Finding a crystal with the wanted mean nearest-neighbour distance among crystals of space group Cmmm

Using PBE in Quantum ESPRESSO 7.5, we go through 10 crystals of space group Cmmm one by one, looking for a mean nearest-neighbour distance of 2.241 Å within 0.020 Å.

The table below lists the mean atomic mass of each candidate, which is already known.

```
candidate   mean atomic mass (u)
ScGaIn2N4                     50
NiAgF4                        40
AgW                          146
BaSr2Hf3O9                    66
Zr4ZnAg                       90
CoNi2Cu                       60
CoNi2Ru                       69
CoCu2Pt                       95
Ba2SrTi3O9                    43
TaNbAl6                       54
```

Earlier results for crystals of space group Cmmm show that those with a higher mean atomic mass mostly have a larger mean nearest-neighbour distance, which helps choose where to look next.

Our first calculation is for TaNbAl6 and gives 2.723 Å. The value lies above the target, and NiAgF4, whose mean atomic mass of 40 u is lower, is tried next. The result is 1.983 Å. Drawing a straight line through the last two points, the target should sit at a mean atomic mass near 45 u. The closest remaining candidate is Ba2SrTi3O9 at 43 u, which gives 2.152 Å. Too low a value calls for a higher mean atomic mass. The candidate ScGaIn2N4, with 50 u, is calculated next and gives 2.231 Å. This crystal meets the requirement, which finishes the search after four runs.